The share of I replaced by Br is sought at which the lattice parameter c of Mg2PbI6 (R3m) comes to 19.72 Å, to within 0.08 Å. Runs use PET-OMat-S+D3(BJ) with UPET. The answer is limited to the computed settings, which are 0, 8.3, 50, 83.3 and 100 %.

At 0 %, the starting point, the result is 21.01 Å.

A value above the target at the end of the range leaves only one direction open. The run with 50 % comes next and gives 20.42 Å.

Right direction, not far enough: the next run is at 83.3 %, giving 19.76 Å.

This is within the tolerance of the target, and the search ends after three runs.